The task was to set the pressure so that AlGa5As4P2 (R3) had a minimum direct gap of 1.03 eV, within 0.01 eV. Calculations with PBEsol in Quantum ESPRESSO 7.5 answered it. We could run the calculations at 0, 2, 4 and 6 GPa and at no other settings.

We started at 0 GPa. The result was 0.82 eV. The first run sat at the edge of the available settings, and its value came out too low. That left one side to search. 2 GPa came next and gave 0.92 eV. From the last two runs, a straight line gave about 4.2 GPa. We took 4 GPa, the closest available. It gave 1.00 eV. The direction was right and the step too short. So we tried 6 GPa, further on. The value was 1.07 eV. The search ended without a match. 4 GPa and 6 GPa sat next to each other, and the target of 1.03 eV lay between their results. Both missed the tolerance. 4 GPa was closer and gave 1.00 eV. Straight-line interpolation placed the target near 4.9 GPa.